Finding the pressure that gives ZrHfPb2O6 (P4/mmm) a chosen lattice parameter c

The aim is to find the pressure at which ZrHfPb2O6 (P4/mmm) has a lattice parameter c of 8.20 Å, within 0.01 Å. The runs were made with PBEsol in VASP. For this question the available settings are 0, 2, 4 and 6 GPa. No other values can be computed.

At 0 GPa, the first run yields 8.25 Å. It is known that pressure usually shortens the lattice parameters. As the value obtained so far is too high, the search moves to 4 GPa, and the result there is 8.19 Å. The result lies within the tolerance, and the search stops here.